## Finding the right biaxial strain in the (001) plane for a chosen mean nearest-neighbour distance in AgF (rock salt)

Calculations with PET-MAD-S 1.6, run in UPET, are used to find the biaxial strain in the (001) plane that brings the mean nearest-neighbour distance of AgF (rock salt) to 2.41 Å, allowing 0.01 Å either way. Only certain settings are open to the calculations here, namely 0, +0.75, +1.5 and +2.25 %.

We begin at 0 %, which yields 2.46 Å. The search began at an extreme setting, and the result came out too high. That leaves settings on one side only. Trying +0.75 % next gives 2.44 Å. The last step went the right way but not far enough, so the next run is at +2.25 %, further on. It gives 2.39 Å. A linear estimate from the last two runs points to roughly +1.65 %, so the next run is at +1.5 %, the nearest available, giving 2.41 Å. Close enough to the target of 2.41 Å, that result ends the search.